Among 10 crystals of space group P4/nmm that contain germanium, I searched for one whose density is 4.2 g/cm³ to within 0.3 g/cm³. Each candidate was calculated separately with PBE in GPAW 26.7.0.

Known mean atomic mass of the candidates:

| candidate | mean atomic mass (u) |
|---|---|
| CuGeO2 | 42.0 |
| MnGaGe | 65.8 |
| NaZnGe | 53.7 |
| LiBe2GePb | 61.0 |
| CaBe2Ge2 | 40.7 |
| PdIrGe | 123.8 |
| TaRuGe | 118.2 |
| SrGeN2 | 47.1 |
| NaMgGe | 40.0 |
| CoNiGe4 | 68.0 |

Among crystals of space group P4/nmm that contain germanium, earlier results indicate that a higher mean atomic mass usually comes with a higher density. This tells me which candidate to try.

I started with LiBe2GePb and obtained 5.9 g/cm³. To bring the value down, I picked SrGeN2, with a lower mean atomic mass (47.1 u), and got 5.4 g/cm³. Since the value exceeds the target, I took NaMgGe, whose mean atomic mass is lower at 40.0 u. The result was 2.7 g/cm³. From a straight line through the last two results, the target lies at a mean atomic mass of about 43.9 u. The run for CuGeO2, the nearest remaining candidate at 42.0 u, gave 4.8 g/cm³. The result is above the target. Next came CaBe2Ge2, with a lower mean atomic mass of 40.7 u, which gave 4.2 g/cm³. That matches the target of 4.2 g/cm³ within the tolerance, so this is the crystal I was after.